## Choosing the strain along [001] under uniaxial stress that gives ZrTi3O8 (P2) a wanted band gap

This search concerns ZrTi3O8 (P2) and its band gap. The target is 3.09 eV, with a tolerance of 0.01 eV. The setting to vary is the strain along [001] under uniaxial stress, and the runs use r2SCAN in the unnamed code. The available settings are limited to -1.6, -0.8, 0, +0.8 and +1.6 %.

The first setting tried is 0 %. The calculation gives 3.17 eV.

This is too high. With one run, the right direction is unknown. The second run uses -0.8 %. Its result is 3.21 eV.

A straight line through the last two runs reaches the target at about +1.60 %. The nearest available setting is +1.6 %. It gives 3.09 eV.

The result falls inside the tolerance. The search is complete.